The question was at which biaxial strain in the (010) plane the density of CdSn5S6 (Pm) reached 5.37 g/cm³, within 0.01 g/cm³. We answered it with r2SCAN+rVV10 calculations in the unnamed code. The answer had to come from runs at -1.5, -0.75, 0, +0.75 and +1.5 %. Those were the only settings allowed.

A first run at 0 % came out at 5.25 g/cm³.

So far the result was too low. It is known that stretching a crystal usually lowers its density. That pointed to -1.5 % as the next setting. The run gave 5.37 g/cm³. The result was close enough to the target of 5.37 g/cm³. The search ended after two runs.